The aim is to find, among 12 crystals of four elements, one with a formation energy of -1.747 eV/atom within 0.060 eV/atom. Candidates are calculated one by one using PBEsol in VASP 6.6.1.

Each candidate's mean nearest-neighbour distance has already been calculated. The values are summarised in the table below.

| candidate | structure | mean nearest-neighbour distance (Å) |
|---|---|---|
| Zr2Mo2CN | I-4m2 | 2.09 |
| TaPt2SnTe8 | P2/m | 2.75 |
| CoNi3Si2Ge2 | Pmm2 | 2.34 |
| GaIn2BiP2 | P3m1 | 2.51 |
| YPd2B2C | I4/mmm | 1.92 |
| Al3CuP2S2 | P-4m2 | 2.31 |
| AlNiCuAg | P4mm | 2.50 |
| Li2Cr3SO8 | R-3m | 1.88 |
| YAgSO | R3m | 2.38 |
| Sr2GaSbO6 | P4/mcc | 2.10 |
| TiTaCrN3 | P-3m1 | 2.09 |
| Ti2FeSeS3 | Cm | 2.32 |

The search draws on a trend seen in earlier results for crystals of four elements, where a larger mean nearest-neighbour distance mostly comes with a higher formation energy. The calculation for Al3CuP2S2, the first candidate, yields a formation energy of -0.691 eV/atom. As the value exceeds the target, a crystal with a smaller mean nearest-neighbour distance is chosen next. This is YPd2B2C, at 1.92 Å, and the result is -0.542 eV/atom. The rule of thumb fails for YPd2B2C, whose result lies further from the target. The mean nearest-neighbour distance alone does not decide the outcome, and the search carries on. Since the value is too high, Li2Cr3SO8 is tried next because of its smaller mean nearest-neighbour distance of 1.88 Å. Its result is -1.779 eV/atom. That matches the target within the tolerance, and the search stops.